### Picking a crystal by its shear modulus among crystals of three elements

Out of 12 crystals of three elements, we want the one with a shear modulus of 80.26 GPa, give or take 6.00 GPa. Each candidate gets its own PET-OMat-S run in UPET 0.3.1. Here is what earlier calculations give for the volume per atom of each candidate.

\begin{tabular}{lr}
\hline
candidate & volume per atom (Å³) \\
\hline
AlIn4Sb5 (Cm) & 35.163 \\
Rb4MoS4 (P-43m) & 34.430 \\
Li4Zr3Ti (I4mm) & 21.131 \\
Ti5VC6 (C2/m) & 9.974 \\
NbAlB4 (Pmmm) & 8.963 \\
RbCdBr3 (cubic perovskite) & 34.822 \\
Ni2PdPt (R3m) & 13.367 \\
Ru4Si3Ge (R3) & 13.611 \\
Na4PdPt (R-3m) & 27.021 \\
Zr3VN (Cmcm) & 17.139 \\
CaLiGa (P-6m2) & 23.533 \\
SrYMg4 (P6\_3mc) & 28.221 \\
\hline
\end{tabular}

In crystals of three elements, earlier results link the two the other way round. A larger volume per atom mostly means a lower shear modulus. We let that steer the choice.

We start with AlIn4Sb5. Its shear modulus comes out at 19.08 GPa.

Too low. So next we want a smaller volume per atom. That's CaLiGa, at 23.533 Å³. It gives 14.50 GPa.

With CaLiGa we drifted away from the target. So there's more to it than the volume per atom. Let's continue. To bring the result up, we choose Ni2PdPt, whose volume per atom of 13.367 Å³ is smaller. Its result is 78.93 GPa.

That is close enough to 80.26 GPa. We are done after three runs.